## A search among germanium-doped crystals that contain oxygen for a given gap between filled and empty levels

Which of 13 germanium-doped crystals that contain oxygen has a gap between filled and empty levels of 1.5 eV, within 0.2 eV? The gap between filled and empty levels is calculated with PBE in VASP 6.6.1, one candidate at a time.

For each candidate, the distance to the site's neighbours is known from earlier calculations:

```
candidate,crystal structure,defect,mean distance to neighbours (Å)
BaLaGaO4,P2_12_12_1,"Ge-doped, cell of 28 atoms",1.9165
AlBO3,R-3c,"Ge-doped, cell of 40 atoms",1.7992
ZrHfSi2O8,I-4m2,"Ge-doped, cell of 36 atoms",1.7453
GaIn3O6,R3,"Ge-doped, cell of 40 atoms",1.9969
LaYAl2O6,Imm2,"Ge-doped, cell of 40 atoms",1.9195
LuNbSi2O8,I-4m2,"Ge-doped, cell of 48 atoms",1.7603
Cr2SiO4,Fddd,"Ge-doped, cell of 28 atoms",1.7733
Al3GaO6,R-3,"Ge-doped, cell of 40 atoms",2.0901
SiO2,C2,"Ge-doped, cell of 24 atoms",1.7626
AlGaIn2O6,R3,"Ge-doped, cell of 40 atoms",1.9784
AlBi3O6,R3,"Ge-doped, cell of 30 atoms",2.3328
AlAgO2,R-3m,"Ge-doped, cell of 28 atoms",1.9406
BaTiAl2O6,R-3,"Ge-doped, cell of 40 atoms",1.9539
```

Within germanium-doped crystals that contain oxygen, earlier results link a larger distance to the site's neighbours to a smaller gap between filled and empty levels in most cases. Candidates are chosen with this in mind.

First, Ge-doped LuNbSi2O8 is calculated. Its gap between filled and empty levels is 2.8 eV. Above target, so the search moves to Ge-doped BaLaGaO4, with a larger distance to the site's neighbours (1.9165 Å), and obtains 0.3 eV. From a straight line through the last two points, the target lies at a distance to the site's neighbours of about 1.8415 Å, so Ge-doped AlBO3, the nearest remaining candidate at 1.7992 Å, is next and gives 0.5 eV. That is too low, so a crystal with a smaller distance to the site's neighbours comes next: Ge-doped SiO2, with a distance to the site's neighbours of 1.7626 Å. It gives 5.1 eV. The last two results, on a straight line, place the target near a distance to the site's neighbours of 1.7912 Å. We take Ge-doped Cr2SiO4, the closest of the rest at 1.7733 Å, and obtain 1.6 eV. This is the crystal the search was looking for.